# Target birefringence of GaCuO2 (R-3m) and the corresponding pressure

The question is at which pressure the birefringence of GaCuO2 (R-3m) comes to -0.3242, within 0.0020. It was answered by calculations with PBEsol using the unnamed plane-wave code. Runs are restricted to the settings 0, 2.5, 5, 7.5 and 10 GPa.

Initially, a value of -0.3451 was obtained at 10 GPa.

Since the first run, at the outermost setting, gave too low a value, only one direction was left open. Accordingly, 7.5 GPa was examined next, and -0.3352 was obtained.

A straight line through the last two runs reaches the target at about 4.7 GPa. The nearest available setting, 5 GPa, gave -0.3252.

This lies within the tolerance, and the search was ended after three runs.